### Finding a crystal with a given maximum zone-centre phonon frequency without LO shift among crystals that contain calcium

The search covers 12 crystals that contain calcium, with the goal of a maximum zone-centre phonon frequency without LO shift of 177.04 cm⁻¹ within 20.00 cm⁻¹. One candidate at a time is calculated with r2SCAN, run in VASP.

For each candidate, the bulk modulus has been computed before. The following table lists these values.

```
candidate	structure	bulk modulus (GPa)
CaGa2	cubic Laves	57.2
Ca3SiO	Pm-3m	66.2
Ca6SiBiN2	Fm-3m	60.8
CaCN2	R-3m	76.5
CaPd2	cubic Laves	104.7
CaIn3	Cu3Au type	42.4
CaHgO2	R-3m	76.4
Ca5Se4S	Immm	53.6
CaPb3	Cu3Au type	42.6
CaWO3	cubic perovskite	216.1
CaMg2Sb2	P-3m1	43.5
CaTiO3	cubic perovskite	192.1
```

Among crystals that contain calcium, a higher bulk modulus has mostly gone together with a higher maximum zone-centre phonon frequency without LO shift in earlier results, and the search uses this as a guide. The first calculation, for CaPd2, yields a maximum zone-centre phonon frequency without LO shift of 250.00 cm⁻¹. The value is above the target. The next candidate therefore has a lower bulk modulus: CaCN2, at 76.5 GPa, gives 2101.99 cm⁻¹. The calculation for CaCN2 did not follow the rule of thumb, as its result lies further from the target. The bulk modulus is thus only a rough guide, and the search proceeds. To bring the value down toward the target, we move to a lower bulk modulus with CaIn3, whose bulk modulus is 42.4 GPa. Its result is 183.96 cm⁻¹. This is the crystal the search was looking for, so no further candidates need to be checked.